## Adjusting the pressure to set the lattice parameter c of InCuSn (I4mm)

This section asks which pressure gives InCuSn (I4mm) a lattice parameter c of 12.48 Å, within 0.01 Å. Each run is an r2SCAN calculation in VASP. Runs are only possible at the following settings: 0, 1, 2 and 3 GPa.

We start at 0 GPa, which gives 12.54 Å. So far the value is too high. Since pressure usually shortens the lattice parameters, the next run moves to the side that this points to, with 2 GPa, and gives 12.42 Å.

A linear estimate through the two most recent results points to about 1.0 GPa. At 1 GPa, the nearest setting available, we get 12.47 Å. This meets the tolerance, and the search ends here, having taken three runs in total.